**Selecting one of the crystals that contain silicon by its band gap**

Which of 12 crystals that contain silicon reaches a band gap of 0.983 eV, within 0.200 eV? To answer this, I computed the band gap of one candidate at a time with HSE06 in VASP. All calculations start from structures that I relaxed previously with r2SCAN. I list below the mean atomic mass of each candidate, which is known in advance.

```
candidate   structure  mean atomic mass (u)
LuTaSiGeO8      I-4m2                    49
Si4SnC5          P3m1                    29
Ag4SiGeS6          P1                    60
CaSi2            R-3m                    32
Ta3SiGe4        P-43m                   108
HfPtSi           Pnma                   134
HfSiC2         Pmc2_1                    58
CdAg2SiTe4       Ama2                   108
Si2BP           I-42d                    24
BaSi2       CdI2 type                    64
Ru2SiGe          P2_1                    76
TiSi3O8          P3m1                    22
```

I chose candidates using a trend seen in earlier results for crystals that contain silicon: those with a higher mean atomic mass mostly have a smaller band gap.

The search opened with LuTaSiGeO8, which yielded 5.132 eV. That is too high. Moving to a higher mean atomic mass, I calculated HfPtSi, whose mean atomic mass is 134 u, and found 0.000 eV. Since the result is below the target, the next candidate was Ta3SiGe4, with a lower mean atomic mass of 108 u. This gave 0.000 eV. The value falls short of the target. I therefore chose a candidate with a lower mean atomic mass, namely BaSi2 (64 u), and obtained 0.000 eV. This is too low, so I turned to a crystal with a lower mean atomic mass: HfSiC2, whose mean atomic mass is 58 u. It gave 1.025 eV. This crystal is therefore the one I was looking for.